Our target is a band gap of 6.27 eV, within 0.10 eV, among 14 crystals that contain oxygen. The band gap is calculated one crystal at a time with r2SCAN0 in the unnamed plane-wave code. The geometries come from an earlier relaxation with r2SCAN.

Here are the candidates with their known mean atomic mass:

```
candidate  structure  mean atomic mass (u)
MgZn4O5         C2/m                    37
ScNbO4          P2/c                    34
AlGa2InO6         Cm                    38
LiNbO3           R-3                    30
Y2HfTiO7          Cm                    47
Sr2SiGeO6      Fm-3m                    37
LiTaO3           R-3                    47
Ba3Ga2O6      I4/mmm                    59
CaZn3O4          R3m                    38
Zr3TiO8         Pmm2                    37
Ba2ZrTiO6     P4/mmm                    51
AlInCdO4         R3m                    45
Ba3In2O6      I4/mmm                    67
Ba2TiPbO6     P4/mmm                    63
```

For crystals that contain oxygen, earlier results suggest a simple rule: a higher mean atomic mass mostly means a smaller band gap. We follow it here. First up is Y2HfTiO7, with a band gap of 5.46 eV. Since the result is below the target, we pick AlGa2InO6, with a lower mean atomic mass of 38 u. Result: 4.84 eV. AlGa2InO6 does not follow the rule of thumb, as its result lies further from the target. So the mean atomic mass alone does not settle it, and we continue. Since the result is below the target, we pick LiNbO3, with a lower mean atomic mass of 30 u. Result: 6.58 eV. By a linear estimate, the target should sit at a mean atomic mass near 31 u. So we try ScNbO4, whose mean atomic mass of 34 u is closest, and obtain 6.24 eV. This is the crystal we were looking for, found after four runs.